Dependence of the density of La4N3F3 (P2/m) on biaxial strain in the (001) plane

Calculations with PBE, performed in the unnamed plane-wave code, are used to determine the biaxial strain in the (001) plane at which La4N3F3 (P2/m) attains a density of 6.08 g/cm³, within 0.01 g/cm³. No settings other than -4.5, -3, -1.5 and 0 % are accessible to calculation.

A first calculation at 0 % gives a value of 6.02 g/cm³.

At this stage the result was too low. It is known that stretching a crystal usually lowers its density. Accordingly, the search moved to -1.5 %, where the calculated value was 6.08 g/cm³.

This satisfies the tolerance. In total the search comprised two runs.